This workflow searches 10 crystals that contain aluminium for a mean nearest-neighbour distance of 2.00 Å, accepting results within 0.04 Å. Each candidate is calculated in turn with PBE in VASP. For all candidates, the mean atomic mass is available in advance:

| candidate | structure | mean atomic mass (u) |
|---|---|---|
| Al2Ga2InAs5 | Imm2 | 68 |
| TaAlCoNi | P4mm | 81 |
| Al2SbP | Ima2 | 52 |
| Y2ScAlN4 | I4/mmm | 38 |
| AlRu3 | Immm | 83 |
| Al2CoCu | R3m | 44 |
| AlAgSi2N4 | I-4 | 31 |
| AlIn3Ag4 | P-6m2 | 100 |
| AlIn3Sb4 | Pm | 107 |
| Al2Ga3BN6 | P3m1 | 30 |

Among crystals that contain aluminium, a higher mean atomic mass has mostly gone with a larger mean nearest-neighbour distance in earlier results. The search uses this to decide which candidate to try.

1. The calculation for Y2ScAlN4, the first candidate, yields a mean nearest-neighbour distance of 2.28 Å.
2. Too high. The next choice is Al2Ga3BN6, whose mean atomic mass of 30 u is lower, and it yields 1.84 Å.
3. Linear estimate for the mean atomic mass at the target: about 33 u. Nearest remaining candidate: AlAgSi2N4, at 31 u, giving 1.85 Å.

The search ends here without a match. On the basis of the results so far and the rule guiding the search, the wanted crystal should have a mean atomic mass between 31 u and 38 u, but none of the candidates not yet calculated falls in that range. The closest result was that of AlAgSi2N4, at 1.85 Å.